**A wanted elastic constant C11 among crystals of space group I-4m2 that contain oxygen**

Here 11 crystals of space group I-4m2 that contain oxygen are searched for an elastic constant C11 of 181.27 GPa, within 10.00 GPa. SevenNet-0 runs in SevenNet take them one after another.

Below, the formation energy of each candidate, taken from earlier calculations.

\begin{tabular}{lr}
\hline
candidate & formation energy (eV/atom) \\
\hline
Cd5S4O & -0.685 \\
ZrHfC2O8 & -2.314 \\
ZrNbSi2O8 & -2.829 \\
Zr2SiGeO8 & -2.813 \\
SiGeSn2O8 & -1.836 \\
Li2ScInO4 & -2.375 \\
TaInSi2O8 & -2.491 \\
Hf2SiGeO8 & -2.920 \\
Hf2SiSnO8 & -2.783 \\
Ti2SiGeO8 & -2.500 \\
CsKBrNO8 & -0.391 \\
\hline
\end{tabular}

The choice rests on earlier results for crystals of space group I-4m2 that contain oxygen. There, the elastic constant C11 is mostly lower where the formation energy is higher.

TaInSi2O8 comes first, with an elastic constant C11 of 374.56 GPa. Above target, so Cd5S4O is chosen for its higher formation energy of -0.685 eV/atom. It yields 87.15 GPa. The last result is below the target, so the search moves to a lower formation energy. SiGeSn2O8, with -1.836 eV/atom, gives 312.67 GPa. No match was found. Given the rule that guided the search and the values found so far, the formation energy of the wanted crystal should fall between -1.836 eV/atom and -0.685 eV/atom. Every untried candidate lies outside that range. The nearest value came from Cd5S4O, at 87.15 GPa.